Screening crystals that contain nitrogen for a target density

Among 15 crystals that contain nitrogen, one with a density of 10.9 g/cm³, within 0.2 g/cm³, is sought. The density is obtained with MS2 in VASP, one candidate per run.

Known values of mean atomic mass for all candidates are listed here.

| candidate | structure | mean atomic mass (u) |
|---|---|---|
| CrMo2N3 | R32 | 47.65 |
| Y2ScInN4 | I-4m2 | 49.20 |
| InBN2 | P-4m2 | 38.41 |
| CrN | WC type | 33.00 |
| AlGaSbN | Pmm2 | 58.12 |
| ScAl2In3N6 | P31m | 43.95 |
| CrN | I4/mmm | 33.00 |
| Li2SnN2 | P-3m1 | 32.12 |
| HfTiCN | P4/mmm | 63.09 |
| ZrWN2 | P-6 | 75.77 |
| Hf2SN | P4/mmm | 100.76 |
| Si3Sn3N8 | Pm | 39.46 |
| TiMo3N4 | P-6m2 | 48.97 |
| ScIn3N4 | Pm-3m | 55.68 |
| YScInN3 | Imm2 | 48.45 |

For crystals that contain nitrogen, earlier results link a higher mean atomic mass with a higher density in most cases. Candidates are picked on that basis. The search starts with YScInN3, which gives 6.2 g/cm³. The result is too low, so the next candidate has a higher mean atomic mass: Hf2SN, at 100.76 u. It gives 11.9 g/cm³. The result is too high, so the next candidate has a lower mean atomic mass: ZrWN2, at 75.77 u. It gives 10.9 g/cm³. The value falls inside the tolerance. This is the crystal the search was for.